## Search among crystals of three elements for a given effective electron mass

The 11 candidates are crystals of three elements, and the aim is an effective electron mass of 0.36 mₑ within 0.01 mₑ. Calculations use WC in GPAW, one candidate per run. The crystal structures had been relaxed with a different method, PBEsol, before these calculations. The candidates and their minimum direct gap, taken from earlier calculations:

| candidate | structure | minimum direct gap (eV) |
|---|---|---|
| Si7GeC8 | P3m1 | 3.256 |
| Mg2HgS3 | P3m1 | 1.005 |
| Mg5Te4Se | I-4 | 2.281 |
| GaIn2P3 | I-4m2 | 0.780 |
| MgZn2S3 | P3m1 | 2.218 |
| MgZn2Se3 | P3m1 | 1.416 |
| MgZn2O3 | P3m1 | 1.194 |
| AlGa3P4 | P-43m | 1.577 |
| K2PdC2 | P-3m1 | 1.352 |
| AlInO3 | C2/m | 2.591 |
| MgZn2Te3 | P3m1 | 1.281 |

Among crystals of three elements, a larger minimum direct gap has mostly gone with a larger effective electron mass in earlier results. The choice is guided by this.

First candidate: Mg5Te4Se. Result: 0.17 mₑ. Below target, so the next candidate has a larger minimum direct gap: Si7GeC8 at 3.256 eV, giving 0.36 mₑ. With this, a crystal matching the target of 0.36 mₑ is identified. The search ends here.